The question was at which biaxial strain in the (0001) plane the volume per atom of GeBi2Sb2Te7 (P-3m1) would be 32.54 Å³, with a tolerance of 0.03 Å³. It was answered by runs with rev-vdW-DF2 in Quantum ESPRESSO. Only the settings -1, -0.5, 0, +0.5 and +1 % were open to calculation.

The search began at 0 %, where the calculation gave 32.45 Å³. The value so far was too low. Since stretching a crystal usually gives it more volume, the next run used +1 %, which gave 32.72 Å³. The straight line through the two most recent results crossed the target near +0.33 %. At +0.5 %, the nearest available setting, the result was 32.56 Å³. This lay within the tolerance, and no further settings were tried.